Calculations with PBEsol in CP2K 2026.2 are used to identify which of 10 films with (10-10) faces has a surface energy of 1.14 J/m², to within 0.10 J/m². They are done one candidate at a time. The mean nearest-neighbour distance of each candidate is known from earlier calculations and is listed in the following table.

```
candidate	crystal structure	film	mean nearest-neighbour distance (Å)
Sr(10-10)	hcp	10.8 Å	4.18
Nb2CN(10-10)	P-3m1	10.4 Å	2.17
CdPbSe2(10-10)	P6_3mc	7.3 Å	2.71
VP(10-10)	NiAs type	5.3 Å	2.34
WN(10-10)	wurtzite	7.5 Å	1.97
NiAs(10-10)	NiAs type	12.7 Å	2.40
RhPb(10-10)	P6/mmm	16.4 Å	2.78
YAl2N3(10-10)	P-3m1	10.8 Å	1.97
WB2(10-10)	P6_3/mmc	10.1 Å	1.90
NbN(10-10)	NiAs type	5.1 Å	2.13
```

Since earlier results for films with (10-10) faces show that a larger mean nearest-neighbour distance mostly comes with a lower surface energy, the candidates are chosen with this in mind.

1. For CdPbSe2(10-10), taken first, the result is 0.17 J/m².
2. This is too low, so a crystal with a smaller mean nearest-neighbour distance is chosen next: Nb2CN(10-10), with a mean nearest-neighbour distance of 2.17 Å. It gives 2.67 J/m².
3. From the last two results, a linear estimate places the target near a mean nearest-neighbour distance of 2.50 Å. NiAs(10-10), with 2.40 Å, is the nearest candidate left and gives 1.05 J/m².

This crystal is therefore the one that was sought, and the search ends here.